Finding the strain along [1-100] under uniaxial stress at which the uniaxial stress of Mn2Sn (P6_3/mmc) is 0.402 GPa, within 0.080 GPa, took several PET-OMat-S calculations in UPET, which I describe below. The settings open to us are -1, -0.5, +0.5 and +1 %, and no other values can be run.

The first setting was -1 %, with a result of -0.909 GPa.

The value so far was too low, and since more stretching needs more tensile stress, the next setting had to lie on the side that corrects this. I chose -0.5 %, which gave -0.406 GPa.

From a linear estimate based on the last two runs, the target should lie near +0.30 %, so I went to the nearest available setting, +0.5 %, and got 0.432 GPa.

This run, at +0.5 %, gave 0.432 GPa, which is close enough to 0.402 GPa, and so three runs were enough.